The task is to find the pressure at which BiSe (rock salt) has a Fermi velocity of 9.54 ×10⁵ m/s, within 0.02 ×10⁵ m/s. The calculations use PBE in FLEUR. Runs are possible only at 0, 1, 2 and 3 GPa.

The search starts at 3 GPa. The result is 9.87 ×10⁵ m/s. The first run used a setting at one end of the range. Its value was too high. Only settings on one side remain. The next run uses 2 GPa. It gives 9.71 ×10⁵ m/s. By a straight line through the last two results, the target lies at about 0.9 GPa. The nearest setting available is 1 GPa. There the result is 9.55 ×10⁵ m/s. The result is close enough to the target. No further runs are needed.

The table lists each run described above, in order.

\begin{tabular}{lr}
\hline
pressure (GPa) & mean Fermi velocity (×10⁵ m/s) \\
\hline
3 & 9.87 \\
2 & 9.71 \\
1 & 9.55 \\
\hline
\end{tabular}